The question is which of 13 films that contain germanium has an ionisation energy of 6.5 eV, to within 0.1 eV. Candidates are calculated one after the other with PBEsol in the unnamed plane-wave code. Previous calculations have determined the band gap of all candidates. The table gives these results.

\begin{tabular}{lrrr}
\hline
candidate & crystal structure & film & band gap (eV) \\
\hline
Ga2GeTe(110) & I-42d & 8.4 Å & 0.56 \\
Ti2GeSnO8(001) & Immm & 9.8 Å & 1.38 \\
SiGeSn(11-20) & P3m1 & 8.3 Å, H-capped & 0.98 \\
Ge2SnO6(001) & C2/c & 5.3 Å & 1.32 \\
GeSnSeS(11-20) & R3m & 6.0 Å & 0.39 \\
Ge3TeSeS(11-20) & P3m1 & 7.9 Å & 0.78 \\
Ge2Sn3C(11-20) & P3m1 & 4.1 Å & 0.41 \\
Cd2Ge2As3N(110) & – & 8 Å, N at the surface & 0.53 \\
SiGeN2O(001) & P2\_1 & 19.2 Å & 2.79 \\
ZrGeO4(100) & C2/m & 11.2 Å & 3.41 \\
Ge7C(010) & Cm & 3.8 Å & 0.64 \\
Ag2HgGeSe4(100) & I-42m & 14.7 Å & 0.53 \\
LaTaSiGeO8(100) & I-4m2 & 6.9 Å & 3.04 \\
\hline
\end{tabular}

Earlier results for films that contain germanium show that a larger band gap mostly goes with a higher ionisation energy. This trend guides the choice of candidates.

The calculation begins with GeSnSeS(11-20) and yields 4.5 eV. This result is too low. A crystal with a larger band gap is taken next. This is SiGeN2O(001), with a band gap of 2.79 eV, and it gives 6.5 eV. This crystal is therefore the one sought, and the search ends.